Which of 10 crystals that contain germanium has a maximum zone-centre phonon frequency without LO shift of 402 cm⁻¹, within 10 cm⁻¹, was determined by calculating the maximum zone-centre phonon frequency without LO shift of the candidates one by one with rev-vdW-DF2 in CP2K 2026.2.

For each candidate, the mean atomic mass is already known and is given in the table below.

```
candidate,mean atomic mass (u)
GeSnTe2 (R3m),111.6
Sc4GeTe7 (P-3m1),95.5
ScGeBiTe4 (R3m),119.6
SrAlGeH (P3m1),47.1
SiGe (wurtzite),50.4
GeSnSe2S2 (P2/m),68.9
SrAlGe (P-6m2),62.4
SiGe (P3m1),50.4
BaAlGe (P-6m2),79.0
GeSeS (P3m1),61.2
```

Among crystals that contain germanium, a higher mean atomic mass has been found in earlier results to go mostly with a lower maximum zone-centre phonon frequency without LO shift, and the selection was guided accordingly.

The calculation for GeSnSe2S2, chosen as the first candidate, yielded 307 cm⁻¹.

This result is too low, so a crystal with a lower mean atomic mass was chosen next: GeSeS, whose mean atomic mass is 61.2 u. It gave 336 cm⁻¹.

The result lay below the target. Accordingly, a candidate with a lower mean atomic mass was selected, namely SiGe (wurtzite) (50.4 u), which gave 396 cm⁻¹.

This crystal is therefore the one that was sought, and the search was ended.